I sought, among 12 crystals that contain silicon, a crystal with a mean nearest-neighbour distance of 2.423 Å within 0.030 Å. The mean nearest-neighbour distance was computed with r2SCAN+rVV10 in VASP, one candidate at a time.

To guide the search, I use the mean atomic mass, which is known for all candidates and given below.

| candidate | structure | mean atomic mass (u) |
|---|---|---|
| In2Si2O7 | C2/m | 36 |
| TiSiO4 | F-43m | 23 |
| SiGe | I-4m2 | 50 |
| SiGeC | P-3m1 | 38 |
| MgSiAs2 | I-42d | 51 |
| SiS2 | CdI2 type | 31 |
| SiGe3Pb2 | P3m1 | 110 |
| PtSi | wurtzite | 112 |
| CoNi3Si8 | R-3m | 38 |
| Si4Ge3Sn2C3 | P3m1 | 50 |
| Ga2SiTe | P3m1 | 74 |
| Si5Sn | P2_1/m | 43 |

For crystals that contain silicon, previous results indicate that the mean nearest-neighbour distance is mostly larger when the mean atomic mass is higher. This tells me which candidate to take next.

1. I began with Si4Ge3Sn2C3, for which the mean nearest-neighbour distance comes out as 2.150 Å.
2. As the value is too low, I went on to MgSiAs2, whose mean atomic mass of 51 u is higher. The calculation gives 2.419 Å.

This is the crystal I was looking for, so the search ends here, after two runs.